### Control of density of states near the Fermi level in HfNbO4 (R-3m) by biaxial strain in the (0001) plane

Problem: determine the biaxial strain in the (0001) plane that gives HfNbO4 (R-3m) a density of states near the Fermi level of 0.83 states/eV per atom ± 0.01 states/eV per atom. Method: PBEsol, as run in Quantum ESPRESSO. The setting can take only the values -3, -2, -1 and 0 %, and each run uses one of these.

We begin at 0 %, which yields 0.96 states/eV per atom.

An extreme setting was used first, and the value it produced is above the target. Because no setting lies further out, the search proceeds inward to -1 %, which gives 0.90 states/eV per atom.

A straight line through the last two runs reaches the target at about -2.2 %. The nearest available setting is -2 %, which gives 0.83 states/eV per atom.

Since this value is within the tolerance, no further run is needed. In total, the search took three runs.

The table that follows summarizes every run above, ordered as performed.

| strain (%) | DOS within 0.2 eV of the Fermi level (states/eV per atom) |
|---|---|
| 0 | 0.96 |
| -1 | 0.90 |
| -2 | 0.83 |